Which biaxial strain in the (001) plane gives HfNb3O8 (Pmmm) the density we want?

The goal is to find the biaxial strain in the (001) plane that brings the density of HfNb3O8 (Pmmm) to 6.670 g/cm³, with a tolerance of 0.010 g/cm³. Each run is an r2SCAN calculation in VASP. The available runs cover -0.8, 0, +0.8 and +1.6 %, and no other settings.

At −0.8 %, the first calculation gives 6.834 g/cm³. So far the value is too high. Since stretching a crystal usually lowers its density, the next run uses 0 %, which gives 6.752 g/cm³. From a straight line through the last two points, the target should lie near +0.80 %. The closest setting we can use is +0.8 %, and there the result is 6.672 g/cm³. That is close enough to the target of 6.670 g/cm³, and we stop after three runs.

For reference, the following table collects every run from this section in the order they were done.

| strain (%) | density (g/cm³) |
|---|---|
| −0.8 | 6.834 |
| 0 | 6.752 |
| 0.8 | 6.672 |